Finding a target minimum direct gap among crystals of space group P-43m

Among 12 crystals of space group P-43m, one with a minimum direct gap of 2.394 eV, within 0.100 eV, was sought. Each candidate was calculated in turn with r2SCAN in GPAW. The crystal structures had been relaxed with PBEsol before these calculations.

The mean atomic mass of every candidate was already known and is listed below.

| candidate | mean atomic mass (u) |
|---|---|
| SiSn3C4 | 54 |
| Si5Sn3 | 62 |
| GaAl3As4 | 56 |
| Ga4SbAs3 | 78 |
| Rb4SnS4 | 65 |
| LiAlH4 | 6 |
| NbCu3Se4 | 75 |
| Zr3HfS8 | 59 |
| NbCu3S4 | 51 |
| K4SnS4 | 45 |
| GaAl3N4 | 26 |
| NbCu3Te4 | 99 |

Among crystals of space group P-43m, a higher mean atomic mass mostly went with a smaller minimum direct gap in earlier results, and the search made use of this.

The first candidate was GaAl3As4, with a minimum direct gap of 1.717 eV. The value fell short of the target, so the search moved to a lower mean atomic mass, taking K4SnS4 (45 u). It gave 2.437 eV. This crystal satisfied the target within the tolerance, and no further candidates were checked.